**Finding the shear strain between [100] and [001] at which Sc6InN7 (Immm) has the desired minimum direct gap**

This search concerns Sc6InN7 (Immm): which shear strain between [100] and [001] brings its minimum direct gap to 0.342 eV, within 0.003 eV? Each run is a calculation with LDA in VASP. The runs are restricted to the settings 0, +2.25, +4.5 and +6.75 %. Intermediate values cannot be computed.

The search begins at 0 %, with a result of 0.334 eV.

The first value, obtained at the extreme setting, falls short of the target. Only one side is left open, and the next run, with +2.25 %, gives 0.342 eV.

This is within the tolerance, and the search ends here.